Using PBEsol in VASP, I searched for the share of Cl replaced by F that brings the shear modulus of LiCl (rock salt) to 45.8 GPa, within 3.0 GPa. Runs can be done at 0, 25, 50, 75 and 100 % and at no other setting.

The search began at 75 %, with a result of 37.3 GPa. The value is too low, and one run alone does not show the direction. A second run at 25 % gave 26.2 GPa. This took the value further from the target. I went the other way, to 100 %, and got 53.8 GPa. No setting met the tolerance. The target of 45.8 GPa lies between the results for 75 % and 100 %, which are neighbouring settings, but neither result is close enough. The closer of the two is 100 %, at 53.8 GPa. A straight line between the two results reaches the target at about 88 %.